My goal was a minimum direct gap of 3.415 eV for AsI3 (R-3), within 0.020 eV, by adjusting the pressure. I did the calculations in PySCF at the PBE0 level. The structures themselves come from an earlier relaxation with r2SCAN+D3(BJ). I can't choose the setting freely. The runs can be done at 0, 0.5, 1 and 1.5 GPa and at no other values.

I began with 0 GPa, which gave 3.572 eV.

The value from my first run was too high, and that run had used the last setting available in that direction. That left one side only, so I tried 0.5 GPa and got 3.417 eV. This is close enough to 3.415 eV, and the search ended with that run.